This search sought the pressure giving SiGe (zinc blende) a lattice parameter a of 5.474 Å, within 0.006 Å. All runs used PBEsol with Quantum ESPRESSO. Runs were possible only at 0, 1.5, 3, 4.5 and 6 GPa.

At 6 GPa, the first run gave 5.421 Å. The last value came out too low. As pressure usually shortens the lattice parameters, the appropriate side was clear, and 4.5 GPa produced 5.448 Å. From a straight line through the last two points, the target lay at about 3.1 GPa. A run at the nearest available setting, 3 GPa, returned 5.476 Å. This was within the tolerance, and the search for 5.474 Å ended after three runs.

The runs were carried out in the following order.

| pressure (GPa) | a (Å) |
|---|---|
| 6 | 5.421 |
| 4.5 | 5.448 |
| 3 | 5.476 |